The task is to find the strain along [1-100] under uniaxial stress at which Al5Ga2As5P2 (R3m) has a density of 3.86 g/cm³, to within 0.01 g/cm³. The calculations use PET-MAD-S 1.6 in UPET. Only the following settings are available for runs: -4.5, -3, -1.5 and 0 %.

We begin at -4.5 % and obtain 3.89 g/cm³. The value so far is too high. Since stretching a crystal usually lowers its density, the next setting should be -1.5 %. The run at -1.5 % gives 3.83 g/cm³. The linear estimate from the last two runs is about -3.0 %. The nearest setting we can use is -3 %, and it yields 3.86 g/cm³. We have reached the target of 3.86 g/cm³ within the tolerance, which ends the search.